Goal: the biaxial strain in the (100) plane at which the strain normal to the plane of Fe4Ge7Sn (Amm2) reaches 1.31 %, within 0.10 %. Calculations use PBEsol in GPAW 26.7.0. The available settings are -2, -1, +1 and +2 %. No others can be run.

Starting point: +1 %. Result: -0.50 %.
The result is too low. From physics, a crystal that is stretched in a plane usually gets thinner across it. That points to -1 % as the next setting. -1 % gives 0.59 %.
Drawing a straight line through the two latest runs points to about -2.3 %. So the next run is at -2 %, which gives 1.28 %.
This lies within the tolerance. The search ends.